This workflow looks for the pressure that brings the lattice parameter c of BaSrTi2O6 (Amm2) to 5.5621 Å, allowing a deviation of 0.0060 Å, and answers the question with PET-OMAD-S calculations in UPET. Runs are possible only at the following settings: 0, 2, 4, 6 and 8 GPa.

The first run, at 0 GPa, gives 5.6018 Å.

It is known that pressure usually shortens the lattice parameters. With the value so far too high, the workflow continues on the side this indicates and calculates 2 GPa, which yields 5.5628 Å. This result lies within the tolerance around the target of 5.5621 Å, so the search stops here after two runs.